In this part we want to find which of 11 crystals that contain germanium has a c-axis phonon-limited resistivity at 300 K of 14.84 μΩ cm, within 2.00 μΩ cm. The c-axis phonon-limited resistivity at 300 K is calculated for one candidate at a time with PBEsol in the unnamed code. We start from the Fermi velocities of the candidates, which were calculated before:

| candidate | structure | mean Fermi velocity (×10⁵ m/s) |
|---|---|---|
| TiTaGe2 | P4mm | 5.254 |
| WMoGe | R3m | 3.414 |
| WGe | WC type | 4.934 |
| WGe2 | I4/mmm | 4.669 |
| TiTaGe2 | R-3m | 4.086 |
| Ru2SiGe | P4/mmm | 8.613 |
| TiWGe2 | P4mm | 4.872 |
| CaGe2 | R-3m | 4.567 |
| TiMoGe2 | P4mm | 5.107 |
| VRuGe | P-6m2 | 4.012 |
| CuAuGe2 | P-3m1 | 10.180 |

Our choice was guided by earlier results for crystals that contain germanium, where those with a higher Fermi velocity mostly have a lower c-axis phonon-limited resistivity at 300 K. The first candidate is TiMoGe2, and its c-axis phonon-limited resistivity at 300 K comes out as 47.93 μΩ cm. This is higher than we want, so we went to Ru2SiGe, whose Fermi velocity of 8.613 ×10⁵ m/s is higher. We get 5.92 μΩ cm. The result is too low. TiTaGe2 (P4mm), with a Fermi velocity of 5.254 ×10⁵ m/s, is a candidate with a lower Fermi velocity, and it gives 32.79 μΩ cm. That is where we had to stop. Our results and the search rule point to a Fermi velocity somewhere between 5.254 ×10⁵ m/s and 8.613 ×10⁵ m/s, and none of the candidates left on the list sits in that range. Ru2SiGe came closest, with 5.92 μΩ cm.